Goal: find the biaxial strain in the (100) plane at which the volume per atom of NiRuSiSn (Pmn2_1) reaches 16.13 Å³, within 0.01 Å³. Calculations with PBE in the unnamed plane-wave code. Runs are possible only at 0, +0.8, +1.6 and +2.4 %.

Starting at 0 %: 15.96 Å³.

As stretching a crystal usually gives it more volume, a value that is too low calls for a step toward +0.8 %. That run gives 16.05 Å³.

Straight-line estimate: +1.51 %. Next run at +1.6 %, the nearest available, returns 16.13 Å³.

At +1.6 % the result, 16.13 Å³, meets the target of 16.13 Å³.